Finding the pressure that gives Ca2NbSnO6 (I4/m) a desired density of states near the Fermi level

The question here is at which pressure the density of states near the Fermi level of Ca2NbSnO6 (I4/m) reaches 0.79 states/eV per atom, within 0.01 states/eV per atom. Calculations with r2SCAN in VASP 6.6.1 are used to answer it. Calculations are available only at the following settings: 0, 2.5, 5 and 7.5 GPa.

At 0 GPa, the first run gives 0.61 states/eV per atom. The opening run was placed at the edge of the range of settings. Its result fell short of the target, which leaves only the settings on one side to explore. Moving to 5 GPa gives 0.75 states/eV per atom. A linear estimate from the last two points puts the target near 6.4 GPa, so we run at 7.5 GPa, the closest setting, and obtain 0.79 states/eV per atom. This is close enough to 0.79 states/eV per atom to end the search, which took three runs in total.

For reference, all of the runs discussed so far are collected in the following table in the order in which they were made.

| pressure (GPa) | DOS within 0.2 eV of the Fermi level (states/eV per atom) |
|---|---|
| 0 | 0.61 |
| 5 | 0.75 |
| 7.5 | 0.79 |